The task is to find the biaxial strain in the (0001) plane that gives Na2TiMoO6 (R3) a mean nearest-neighbour distance of 1.923 Å, to within 0.003 Å. The mean nearest-neighbour distance is calculated with PBEsol in GPAW. The available runs are limited to -3, -1.5, 0, +1.5 and +3 %.

The first run, at 0 %, gives 1.938 Å. At this stage the value is too high. Because stretching a crystal usually moves its atoms apart, the search moves to -3 %. The result is 1.910 Å. The last two runs define a straight line. It meets the target at roughly -1.6 %, so the next run is at -1.5 %. The value is 1.924 Å. With this result the target is met within the tolerance. In total the search took three runs.

The following table gathers the runs just described. Their order is the order of execution.

```
strain (%),mean nearest-neighbour distance (Å)
0,1.938
-3,1.910
-1.5,1.924
```